# Search over biaxial strain in the (0001) plane for a target density in NiS (NiAs type)

Goal: find the biaxial strain in the (0001) plane at which NiS (NiAs type) has a density of 5.522 g/cm³ within 0.010 g/cm³, using PBE calculations in Quantum ESPRESSO. At settings other than -2.4, -1.2, 0, +1.2 and +2.4 %, no runs can be done.

Starting at 0 % yields 5.631 g/cm³. Next is +2.4 %, chosen because stretching a crystal usually lowers its density and the value so far is too high. It gives 5.482 g/cm³.

By a linear estimate, the target lies at about +1.8 %. Running at the nearest setting, +1.2 %, yields 5.553 g/cm³. Neither +1.2 % nor +2.4 % hits the target of 5.522 g/cm³ within the tolerance, although the two neighbouring settings bracket it. With 5.553 g/cm³, +1.2 % comes closest. On a straight line between their results, the target falls at about +1.7 %.